Here the biaxial strain in the (001) plane is varied until the volume per atom of CdO (rock salt) lies within 0.03 Å³ of 13.29 Å³. Every run uses vdW-DF3-opt2 and the program Quantum ESPRESSO 7.5. We are restricted to the settings -2, -1, 0, +1 and +2 %, since runs are possible at these and at no others.

The first run, at -1 %, gives 13.16 Å³.

Our value is too low at this stage. Since stretching a crystal usually gives it more volume, the next setting to try is +1 %, and it gives 13.42 Å³.

The straight line through the last pair of points crosses the target at about 0.0 %, so the next run is at 0 %, the nearest setting. It yields 13.28 Å³.

This meets the target of 13.29 Å³ within the tolerance, and the search ends after three runs.